# Search among crystals with the half-Heusler structure for a given maximum atomic spin moment

Target for this search: a maximum atomic spin moment of 5.8 μB, within 0.2 μB, among 11 crystals with the half-Heusler structure. The candidates are calculated one by one with PBEsol in the unnamed plane-wave code. For each candidate, the mean nearest-neighbour distance is available from earlier work and is summarised here.

| candidate | mean nearest-neighbour distance (Å) |
|---|---|
| TbNiSb | 2.7146 |
| NiMoSi | 2.3989 |
| TiPtSi | 2.5023 |
| VPtSi | 2.4596 |
| MnPtSn | 2.6495 |
| MnCuSb | 2.5868 |
| ErNiSb | 2.7070 |
| DyNiSb | 2.7132 |
| MnNiSb | 2.5189 |
| FeNiSb | 2.4952 |
| GdNiSb | 2.7312 |

Previous results for crystals with the half-Heusler structure point to a common tendency, namely that a larger mean nearest-neighbour distance mostly accompanies a larger maximum atomic spin moment. This informs the choice.

For MnNiSb, the first candidate, the calculation gave 3.5 μB. The value lies below the target. The next calculation was for ErNiSb, which has a larger mean nearest-neighbour distance (2.7070 Å), and the result was 2.7 μB. The rule of thumb did not hold for ErNiSb, whose result lies further from the target. The mean nearest-neighbour distance alone is not decisive, so the search proceeds. As the value is too low, the search moved to a larger mean nearest-neighbour distance, choosing GdNiSb (2.7312 Å). The calculation gave 6.9 μB. A linear estimate from the last two results placed the target at a mean nearest-neighbour distance of about 2.7249 Å. The nearest candidate left was TbNiSb (2.7146 Å), which gave 5.9 μB. This identifies the crystal in question, and no further candidates were examined.